Adjusting biaxial strain in the (001) plane to reach a target strain normal to the plane in NbMo3S8 (Imm2)

Calculations at the PBE+D3(BJ) level in VASP are used here to find at which biaxial strain in the (001) plane the strain normal to the plane of NbMo3S8 (Imm2) equals −0.26 %, within 0.03 %. We can run the calculations at -1, -0.5, +0.5 and +1 %, and at no other settings.

At −1 %, the first result is 0.28 %. At present the value is too high. Physics tells us that a crystal that is stretched in a plane usually gets thinner across it, so +0.5 % comes next. Its result is −0.14 %. Using a straight line through the two latest results gives about +0.93 %, and the run at +1 %, the nearest setting, gives −0.28 %. Here the result falls within the tolerance around the target −0.26 %, and the search ends.